## Which pressure brings the density of AlB3N4 (Imm2) to its target value

For AlB3N4 (Imm2) we set out to find the pressure at which its density reaches 2.635 g/cm³, within 0.020 g/cm³, by calculation with PBE+D3(BJ) in the unnamed plane-wave code. Our runs are restricted to 0, 2, 4 and 6 GPa, which means any answer must come from among these points.

At 2 GPa, the first calculation returned 2.462 g/cm³. The value obtained so far was too low, and since pressure raises the density, the search moved to 4 GPa, which gave 2.559 g/cm³. Following a straight line through the previous two results, we expected to meet the target at about 5.6 GPa. The closest available setting, 6 GPa, gave 2.637 g/cm³. Since this is within the tolerance, the search was complete.

To close this part of the report, the table below sets out each run in the order in which it was made.

```
pressure (GPa)  density (g/cm³)
2                         2.462
4                         2.559
6                         2.637
```